Selecting by mean nearest-neighbour distance from a set of crystals of two elements

We look for a crystal with a mean nearest-neighbour distance of 1.62 Å, give or take 0.05 Å, among 13 crystals of two elements. The calculations use mBEEF in VASP 6.6.1 and are done for one candidate at a time. The mean atomic mass is already known for every candidate, as listed below.

| candidate | mean atomic mass (u) |
|---|---|
| NbAu3 (P4/mmm) | 170.95 |
| CdSe (wurtzite) | 95.69 |
| ZnTe (zinc blende) | 96.49 |
| Ge3Pb (P-4m2) | 106.27 |
| AgPd (Pmmn) | 107.15 |
| TaS (NiAs type) | 106.50 |
| WMo3 (Immm) | 117.92 |
| InAu2 (I4/mmm) | 169.59 |
| TiS (NiAs type) | 39.96 |
| MoN2 (P6_3/mmc) | 41.32 |
| CdS (P6_3mc) | 72.23 |
| SiO2 (P4_12_12) | 20.03 |
| NbMo (Cmmm) | 94.43 |

Among crystals of two elements, a higher mean atomic mass mostly goes with a larger mean nearest-neighbour distance, according to earlier results. This helps us choose the next candidate.

Our first choice is WMo3, which gives 2.71 Å.

The result is above the target. The next candidate should have a lower mean atomic mass, so we take SiO2 (20.03 u) and obtain 1.60 Å.

Since this crystal meets the target, the search is finished after two runs.